Finding the biaxial strain in the (100) plane that gives Zr3HfO8 (P-4m2) a chosen volume per atom

The question now is at which biaxial strain in the (100) plane the volume per atom of Zr3HfO8 (P-4m2) reaches 11.81 Å³, to within 0.02 Å³. I answer it with PET-OMat-S calculations in UPET. Runs are possible at 0, +0.75, +1.5 and +2.25 %, and at no other settings.

I begin at +1.5 %, which gives 11.69 Å³.

So far the result is too low, and I know that stretching a crystal usually gives it more volume. That points me to +2.25 %. It gives 11.80 Å³.

That meets the target: at +2.25 % the value is 11.80 Å³, and it took two runs.